The target is a density of 6.26 g/cm³, within 0.20 g/cm³. There are 11 crystals of space group Cmmm that contain silicon to choose from. Each is calculated in turn with PBE in CP2K. The candidates and their known mean atomic masses are listed below.

```
candidate      mean atomic mass (u)
TaSi                          104.5
Hf4TiTaNb2Si8                  84.6
Zr3SiO8                        35.8
NiSi                           43.4
TiSi3O8                        21.7
VWSi2Ge2                       72.7
WSi                           106.0
SiPb3O8                        64.8
MoSiGe                         65.6
ZrNbSi2N4                      37.0
TiNbSi2                        49.2
```

Earlier results for crystals of space group Cmmm that contain silicon show a trend. Those with a higher mean atomic mass mostly have a higher density. We use this to guide the choice.

The first candidate is TiSi3O8. Its density comes out at 4.13 g/cm³. The result is below the target. The next choice is NiSi, with a higher mean atomic mass of 43.4 u. It gives 6.27 g/cm³. This crystal is the one we looked for. The search ends here.